Using PET-OMat-S in UPET 0.3.1, we search for the biaxial strain in the (001) plane at which the density of AlCoNi (Cm) equals 6.981 g/cm³ within 0.010 g/cm³. The available runs cover -2, -1, 0, +1 and +2 %, and no other settings.

At 0 %, the first calculation gives 6.909 g/cm³.
At this point the result is too low, and stretching a crystal usually lowers its density. The search therefore continues with -1 %, which yields 6.980 g/cm³.
That meets the target of 6.981 g/cm³ within the tolerance, and the search ends.